This search asks which of 14 crystals of space group R3m reaches a density of 4.49 g/cm³, with a tolerance of 0.20 g/cm³. The calculations use SevenNet-l3i5+D3(BJ) in SevenNet 0.13.0 and treat the candidates one by one. The table below gives the mean atomic mass of each candidate, a value we already know before the search begins.

```
candidate,mean atomic mass (u)
Cs2HfI3Cl3,103.5
Al2O3,20.4
RbLiTaNbO6,46.2
SnSb2Te2Se2,110.8
ScAgTe2,102.0
Al5AsP4,33.4
Ti3CO8,23.6
WS2,82.7
Mg2PBr,39.9
CSO,20.0
SiC,20.0
GaSe,74.3
Zn2PI,72.2
Ga5AsP4,54.7
```

To choose among the candidates, we rely on earlier results for crystals of space group R3m. In those, a higher mean atomic mass has mostly been accompanied by a higher density.

1. Our first choice is ScAgTe2. Its density turns out to be 5.94 g/cm³.
2. This is too high, so we next try a crystal with a lower mean atomic mass: Zn2PI, whose mean atomic mass is 72.2 u. It gives 4.85 g/cm³.
3. From a linear estimate based on the last two results, the target lies at a mean atomic mass of about 62.4 u. Among those left, Ga5AsP4 is nearest (54.7 u) and gives 4.41 g/cm³.

That is close enough to 4.49 g/cm³, which makes this crystal the one we wanted. We needed three runs to find it.